Determination of the share of La replaced by Pb at which LaTe (rock salt) attains a specified density

The aim is a density of 7.8 g/cm³ (tolerance 0.1 g/cm³) for LaTe (rock salt), to be reached by adjusting the share of La replaced by Pb. All runs are carried out with UPET at the PET-OMAD-S level. The available settings are restricted to 0, 25, 50, 75 and 100 %.

The search is begun at 25 %, where 7.2 g/cm³ is found. This is too low. Since one run does not show which direction to take, a second run is made at 75 %, giving 7.8 g/cm³. With this result inside the tolerance, the search is complete after two runs.